Using PET-OMat-S in UPET, we searched for the pressure giving a density of 6.90 g/cm³ for Sn2Pb2Se3S (I4/mmm), to within 0.01 g/cm³. The search was limited to the settings for which runs were possible, namely 0, 0.5, 1, 1.5 and 2 GPa.

The first run, at 0 GPa, gave 6.76 g/cm³. So far the value had been too low. As pressure raises the density, the search continued at 0.5 GPa, where the result was 6.83 g/cm³. Following a straight line through the previous two runs to about 1.00 GPa, we ran at the nearest setting, 1 GPa, and obtained 6.90 g/cm³. This met the target of 6.90 g/cm³ within the tolerance after three runs in total.